I looked for the thickness of a film with (110) faces at which InN (zinc blende) has a minimum direct gap of 0.413 eV, allowing 0.030 eV either way, and used AM05 in SIESTA for every run. The available settings are 5.4, 8.9, 12.5 and 16.1 Å. No runs are possible between or beyond these values.

I began with a run at 8.9 Å and got 0.592 eV.

The value is too high, and one run alone does not show the direction. A second run at 12.5 Å gave 0.432 eV. Since this lies within the tolerance, no further runs were needed. The search took two runs in total.